We look for a crystal with a maximum atomic spin moment of 4.53 μB within 0.01 μB among 8 crystals that contain manganese. Each candidate gets its own HSE06 calculation in VASP. For each candidate, the table gives the volume per atom known from earlier calculations.

| candidate | structure | volume per atom (Å³) |
|---|---|---|
| MnCdTe2 | P-4m2 | 34.045 |
| MnBeSe2 | P-4m2 | 21.263 |
| Mn3BeSe4 | P-43m | 23.744 |
| MnSe | zinc blende | 26.481 |
| Mn2AlCo | F-43m | 13.221 |
| Mn5HgSe2S4 | P3m1 | 24.520 |
| MnS | wurtzite | 22.972 |
| MnBe3Se4 | P-43m | 19.159 |

For crystals that contain manganese, earlier results link a larger volume per atom mostly to a larger maximum atomic spin moment. We pick candidates with this in mind. Mn5HgSe2S4 comes first. Its maximum atomic spin moment is 4.56 μB. The result exceeds the target. Next comes Mn3BeSe4, whose volume per atom is smaller at 23.744 Å³, and it yields 4.53 μB. The result satisfies the target 4.53 μB, so the search ends here. It takes two runs.